# Finding the biaxial strain in the (0001) plane at which ScAlN2 (R-3m) attains a chosen minimum direct gap

This section concerns the biaxial strain in the (0001) plane needed for the minimum direct gap of ScAlN2 (R-3m) to reach 1.275 eV, within a tolerance of 0.010 eV. I ran LDA calculations in VASP at successive settings. Calculations can be carried out only at the following settings: -1, 0, +1 and +2 %.

I began at +2 % and obtained 1.557 eV. Starting from an extreme setting gave a value that was too high. With every remaining setting on one side, 0 % was tried next, and the result was 1.378 eV. A straight line through the last two runs reaches the target at about -1.2 %. The nearest available setting is -1 %, which gave 1.279 eV. This is close enough to 1.275 eV to fall within the tolerance, so no further runs were needed.